Finding a crystal with a given formation energy among crystals of space group C2/m that contain gold

The task is to find, among 12 crystals of space group C2/m that contain gold, a crystal whose formation energy is -0.53 eV/atom. A deviation of 0.08 eV/atom is allowed. The calculations use PBEsol in VASP, one crystal after another.

We already know the mean nearest-neighbour distance of every candidate from earlier calculations. The values are as follows.

```
candidate   mean nearest-neighbour distance (Å)
Ag2Au3Sn                                 2.8323
FeAuO2                                   1.9953
LaAlAu2O4                                1.9945
Zr2Hf2CuAu                               2.8686
InAu2                                    2.7981
CoAgAu2                                  2.6986
Tl2CuAuO2                                2.0837
Cu3AuSn4                                 2.5916
La3AgAu2O6                               2.1002
Au3Pd2Ir                                 2.7795
Au3SnBi2                                 2.8559
Co2AuBiO4                                2.0079
```

To choose, we look at earlier results for crystals of space group C2/m that contain gold. There, a higher formation energy mostly goes with a larger mean nearest-neighbour distance.

For Ag2Au3Sn, the first candidate, we get -0.06 eV/atom. The result lies above the target. So we turn to Cu3AuSn4, which has a smaller mean nearest-neighbour distance of 2.5916 Å. Its value is -0.11 eV/atom. The value is above the target. The next candidate should have a smaller mean nearest-neighbour distance. We take La3AgAu2O6, whose mean nearest-neighbour distance is 2.1002 Å. The result is -2.24 eV/atom. After three runs, the search ends without a match for -0.53 eV/atom. The mean nearest-neighbour distance we need lies between 2.1002 Å and 2.5916 Å. This follows from the results and the rule that guided the search. No untried candidate lies in that window. The closest value we found was -0.11 eV/atom, for Cu3AuSn4.